The aim is to find the share of Cu replaced by Pt at which the volume per atom of LaCu5 (P6/mmm) reaches 17.07 Å³, within 0.20 Å³. This is determined by calculations with PBEsol in VASP 6.6.1. No settings other than 0, 40, 60, 80 and 100 % are accessible to calculation.

A first calculation at 80 % gives a value of 17.60 Å³. Since the value is too high and its dependence on the setting is not yet known, a further run is made at 40 %. It gives 16.43 Å³. Drawing a straight line through the two latest results gives about 62 % for the target. The run is made at 60 %, the nearest available setting, and yields 16.96 Å³. As this is within the tolerance of the target value, no further runs were made. The search required three runs.